Calculations with PBE+D3 in SIESTA are run on 14 crystals that contain sodium, one after the other, until one has a density of 5.5 g/cm³ within 0.1 g/cm³. For each candidate, the mean atomic mass is known in advance. The values are:

<table>
<tr><th>candidate</th><th>mean atomic mass (u)</th></tr>
<tr><td>Na2Ag2TeSe (P4mm)</td><td>78.0</td></tr>
<tr><td>Na3AsS4 (P-42_1c)</td><td>34.0</td></tr>
<tr><td>RbNaH2O2 (Pm)</td><td>23.7</td></tr>
<tr><td>KNaH2O2 (Pm)</td><td>16.0</td></tr>
<tr><td>NaLiICl (R3m)</td><td>48.1</td></tr>
<tr><td>NaZnP (P4/nmm)</td><td>39.8</td></tr>
<tr><td>NaHO (Pbcm)</td><td>13.3</td></tr>
<tr><td>CsRb3Na2O6 (Pmm2)</td><td>44.3</td></tr>
<tr><td>CsRb6Na5O12 (Pmm2)</td><td>39.7</td></tr>
<tr><td>NaAgBrCl (R3m)</td><td>61.6</td></tr>
<tr><td>Na3PS4 (P-42_1c)</td><td>28.5</td></tr>
<tr><td>Na4SiGeO6 (Cm)</td><td>24.1</td></tr>
<tr><td>NaBr (rock salt)</td><td>51.4</td></tr>
<tr><td>NaMgF3 (Pnma)</td><td>20.9</td></tr>
</table>

The choice is guided by earlier results for crystals that contain sodium. In these, the density is mostly higher where the mean atomic mass is higher. We start with NaBr, which gives 3.2 g/cm³. Too low. Next is Na2Ag2TeSe, whose mean atomic mass is higher at 78.0 u. The result is 5.5 g/cm³. This is the crystal sought. The search ends after two runs.